Among 10 crystals that contain cadmium, I searched for one with a volume per atom within 0.6 Å³ of 18.0 Å³, calculating the candidates one at a time with LDA in VASP.

Below, each candidate is listed with its known mean atomic mass.

```
candidate    structure  mean atomic mass (u)
Cd3PbSe4            Cm                   108
AlCdS2Cl          P2/m                    48
Zn4CdCuO6           R3                    44
Cs2Cd3SN2       P6/mmm                    83
ZnCd2Se3            Cc                    88
CdHgS2            R-3m                    94
Al2CdSe4        spinel                    69
Zn5CdS6           P3m1                    53
Mg5CdTe3S3        P3m1                    59
MgAlGa3CdO8        R3m                    36
```

Among crystals that contain cadmium, earlier results show that those with a higher mean atomic mass mostly have a larger volume per atom. I used this to guide the choice. My first calculation was for MgAlGa3CdO8. The result is 10.5 Å³. That is too low, so I turned next to a crystal with a higher mean atomic mass: Mg5CdTe3S3, whose mean atomic mass is 59 u. It gives 26.9 Å³. A straight line through the last two results puts the target at a mean atomic mass of about 47 u. Of the remaining candidates, AlCdS2Cl comes closest (48 u), and it gives 21.6 Å³. The linear estimate from the last two results is a mean atomic mass of about 41 u. Among the remaining crystals, Zn4CdCuO6 with 44 u is nearest, and its result is 11.9 Å³. I made four runs in total and did not find the crystal I was looking for. By the rule behind the search and the values obtained, its mean atomic mass should lie between 44 u and 48 u. None of the candidates left untried falls in that window. The nearest value came from AlCdS2Cl, with 21.6 Å³.